## Matching a desired density across crystals of space group Pmm2

We seek, among 12 crystals of space group Pmm2, a crystal whose density equals 6.72 g/cm³ to within 0.40 g/cm³, calculating the density of each candidate in turn with MACE using MACE-MPA-0. For all candidates the mean atomic mass is available in advance, as the following table shows.

\begin{tabular}{lr}
\hline
candidate & mean atomic mass (u) \\
\hline
Ti2SiC & 33.96 \\
In2Ni6BiSb & 91.25 \\
Ni6Ag2BiSb & 89.86 \\
ZrNbPb2O6 & 69.45 \\
Hf2TaNbN4 & 85.86 \\
Ni3Ag3Sn2 & 92.14 \\
Al4BiSbP2 & 62.58 \\
ZrHfTi2S8 & 51.83 \\
ZrNbSiGe & 71.21 \\
Ga2In2AsN3 & 60.75 \\
CaCdAsI & 88.58 \\
PtIrRuW & 168.05 \\
\hline
\end{tabular}

The choice of candidates was guided by earlier results for crystals of space group Pmm2, in which a higher mean atomic mass is mostly accompanied by a higher density. The first calculation, for Ni3Ag3Sn2, returns 9.49 g/cm³. The value lies above the target, which points to a candidate whose mean atomic mass is lower. For ZrNbSiGe, with 71.21 u, the result is 6.78 g/cm³. The crystal thus satisfies the requirement, and the search concluded after two runs.